# The density of Zn3CdSO3 (Pm) and the biaxial strain in the (001) plane needed to hit the target

I wanted to find the biaxial strain in the (001) plane at which Zn3CdSO3 (Pm) has a density of 5.396 g/cm³ (tolerance 0.006 g/cm³), so I ran the unnamed code with PBEsol at several settings. The settings available to me are -0.75, 0, +0.75 and +1.5 %, and nothing in between.

Starting at 0 %, I got a value of 5.473 g/cm³.
The last result was too high, and since stretching a crystal usually lowers its density, +0.75 % was the sensible next setting. That run gave 5.434 g/cm³.
From a linear estimate based on the last two results, the target should lie near +1.48 %. I ran the closest available setting, +1.5 %, and got 5.396 g/cm³.
This is close enough to 5.396 g/cm³, and the search ended with that run.